## Screening crystals of four elements for a target density of states at the Fermi level

Goal: find which of 12 crystals of four elements has a density of states at the Fermi level of 0.52 states/eV per atom, within 0.02 states/eV per atom. The density of states at the Fermi level is calculated for one candidate at a time with r2SCAN+rVV10 in VASP 6.6.1. Before these runs, all structures were relaxed using PBEsol.

Each candidate is listed with its mean atomic mass, which is already known.

| candidate | mean atomic mass (u) |
|---|---|
| LaFe2BiO6 (R3) | 56 |
| VPb2BiO6 (P4/mmm) | 77 |
| Ti4Al2CN (P-3m1) | 34 |
| NbPb2BiO6 (P4/mmm) | 81 |
| GaInSbN (P3m1) | 80 |
| TiFe2BiO6 (R3) | 46 |
| ScFe2BiO6 (R3) | 46 |
| TaPb2BiO6 (P4/mmm) | 90 |
| InTlAsBr (Fmmm) | 119 |
| InTlSbN (P3m1) | 114 |
| AlFe2BiO6 (R3) | 44 |
| InBSbN (P3m1) | 65 |

For crystals of four elements, earlier calculations found a lower density of states at the Fermi level mostly where the mean atomic mass is higher. The next candidate is picked on that basis.

1. The search begins with AlFe2BiO6, whose density of states at the Fermi level is 0.57 states/eV per atom.
2. The value lies above the target. A higher mean atomic mass is called for, and TiFe2BiO6, at 46 u, gives 0.53 states/eV per atom.

This is the crystal sought, and the search ends.